Which of 10 point defects in crystals that contain selenium has a change in volume per atom of -2.11 %, within 0.20 %? To answer this, rev-vdW-DF2 calculations in CP2K were run for one candidate at a time. The distance to the site's neighbours of each candidate was known from earlier calculations and is listed below.

```
candidate	crystal structure	defect	mean distance to neighbours (Å)
TiSn2Se5S	Cm	Bi-doped, cell of 27 atoms	2.8694
Ge3SnSe3S	Pm	16.7% Sb	2.9246
TaMo3Se2S6	Pm	16.7% As	2.6107
TiSnSe2S2	P2/m	Al-doped, cell of 24 atoms	2.4976
ZrHfTa2Se8	P2/m	12.5% As	2.6323
TaWSe2S2	P3m1	12.5% P	2.4298
NbWSe4	P-6m2	Ta-doped, cell of 24 atoms	2.5927
Pb3SeS2	I4/mmm	Cl-doped, cell of 30 atoms	3.1906
WSeS	P-3m1	As-doped, +1.5% biaxial strain in the (0001) plane, cell of 24 atoms	2.5488
HfSeS	Cm	16.7% N	2.0414
```

Among point defects in crystals that contain selenium, a larger distance to the site's neighbours had mostly gone with a larger change in volume per atom in earlier results. The search used this as a guide, within point defects in crystals that contain selenium only.

1. The first calculation, for Bi-doped TiSn2Se5S, returned 1.56 %.
2. Too high. A smaller distance to the site's neighbours was sought, and HfSeS with 16.7% N, at 2.0414 Å, gave -2.80 %.
3. The result lay below the target. The next candidate, TaWSe2S2 with 12.5% P, had a larger distance to the site's neighbours (2.4298 Å) and gave 0.05 %.

After three runs, no crystal was found. The results and the search rule placed the distance to the site's neighbours of the wanted crystal between 2.0414 Å and 2.4298 Å, and none of the remaining candidates lay in that interval. The nearest value came from HfSeS with 16.7% N, with -2.80 %.